### Matching a wanted band gap within crystals that contain oxygen

Which of 12 crystals that contain oxygen has a band gap of 3.0 eV, within 0.2 eV? The band gap is calculated for one candidate at a time with PBE0 in VASP. The calculations start from structures that were relaxed earlier with PBE. The search is guided by the mean atomic mass, which is known for each candidate and listed here.

\begin{tabular}{lr}
\hline
candidate & mean atomic mass (u) \\
\hline
Ba2HfPbO6 (Fm-3m) & 75.63 \\
Mg3N2O8 (P2\_1/c) & 17.61 \\
HfTiSi2O8 (P1) & 34.21 \\
AlGaCu2O4 (P-3m1) & 35.97 \\
SrTiO3 (P6\_3/mmc) & 36.70 \\
ZrSiO4 (Pmc2\_1) & 30.55 \\
YAlO3 (P6\_3/mmc) & 32.78 \\
GeSnO4 (P2\_1) & 42.56 \\
ScCuSO (Pmm2) & 39.14 \\
KNaBi2O6 (R3) & 57.60 \\
TaSbO5 (I4mm) & 54.67 \\
SiO2 (P6\_222) & 20.03 \\
\hline
\end{tabular}

In earlier results for crystals that contain oxygen, the band gap mostly falls as the mean atomic mass rises, so that a higher mean atomic mass goes with a smaller band gap. The candidates are chosen accordingly. For the first candidate, ZrSiO4, the calculation gives 6.9 eV. The last result exceeds the target, so KNaBi2O6 is calculated next, with a higher mean atomic mass of 57.60 u. It gives 3.0 eV. That meets the target of 3.0 eV within the tolerance, and the search stops after two runs.